## Searching crystals of three elements for a wanted band gap

Out of 12 crystals of three elements, we want the one with a band gap of 6.718 eV, within 0.100 eV. Calculations use LC-ωPBE in VASP 6.6.1 and treat one candidate at a time. Each crystal structure was first relaxed with r2SCAN, and the calculations started from these geometries.

The following table gives the known mean atomic mass of each candidate.

```
candidate         structure  mean atomic mass (u)
Ba3MgO4               Pm-3m                  62.5
Zn3HgTe4              P-43m                 113.4
HfSi3C4                Amm2                  38.8
ZnGa2O4              spinel                  38.4
BaMgO2               P4/mmm                  48.4
BaMg3O4               Pm-3m                  34.3
Cu2SiSe3                 Cc                  65.3
Al2SbP                  R3m                  51.7
ZnSnP2                P-4m2                  61.5
SrTiO3     cubic perovskite                  36.7
Mg2TeS                 R-3m                  52.1
Ca2TeS                 R-3m                  60.0
```

Among crystals of three elements, a higher mean atomic mass has so far mostly gone with a smaller band gap. This guides the choice of the next candidate.

1. We start with BaMg3O4 and obtain 6.868 eV.
2. The value exceeds the target, so SrTiO3, with a higher mean atomic mass of 36.7 u, comes next and gives 8.565 eV.
3. The value for SrTiO3 departs from the target, contrary to the guide. The mean atomic mass is evidently not the only thing that matters, so we keep searching. Over target, so higher mean atomic mass next. Candidate Cu2SiSe3, mean atomic mass 65.3 u. Result: 6.210 eV.
4. A linear estimate from the last two points suggests a mean atomic mass near 59.1 u. The closest remaining candidate is Ca2TeS, at 60.0 u, which gives 6.748 eV.

This crystal matches the target of 6.718 eV, and the search ends after four runs.